The question is which biaxial strain in the (0001) plane brings the mean nearest-neighbour distance of CrTe (NiAs type) to 2.8370 Å within 0.0020 Å. I calculate this with PBE in Quantum ESPRESSO. The available settings are -1, 0, +1 and +2 %, and I have no runs between them.

At 0 %, the first result is 2.8255 Å. The value so far is too low. Since stretching a crystal usually moves its atoms apart, I moved to +1 %, which gave 2.8360 Å. It meets the target of 2.8370 Å within the tolerance, so I made no further runs.